### Finding the biaxial strain in the (0001) plane at which YFe5 (P6/mmm) reached a chosen volume per atom

The aim of this part was to find the biaxial strain in the (0001) plane at which the volume per atom of YFe5 (P6/mmm) reached 13.2 Å³, within 0.1 Å³. To answer this, calculations were run with PBEsol in VASP. Runs were possible only at the settings -1.2, 0, +1.2 and +2.4 %, so the calculations were limited to these values.

The search began at 0 %, with a result of 13.4 Å³. At this point the value was too high. From physics, stretching a crystal usually gives it more volume. Following this, -1.2 % was run next and gave 13.2 Å³. This result was close enough to the target of 13.2 Å³, and the search was stopped after two runs.